# Tuning the mean nearest-neighbour distance of AgRu (Cmmm) by pressure

Aim: find the pressure at which AgRu (Cmmm) has a mean nearest-neighbour distance of 2.686 Å (tolerance 0.002 Å). Method: MACE-MPA-0, run in MACE. The available settings are 0, 3, 6 and 9 GPa. No runs are possible between or beyond them.

At 0 GPa the result is 2.704 Å. 6 GPa next, because the value is too high and pressure usually brings the atoms closer together. Result: 2.671 Å.

The last two runs, joined by a straight line, meet the target at roughly 3.3 GPa. Using 3 GPa, the nearest available, gives 2.687 Å. Inside the tolerance, so search finished. Total: three runs.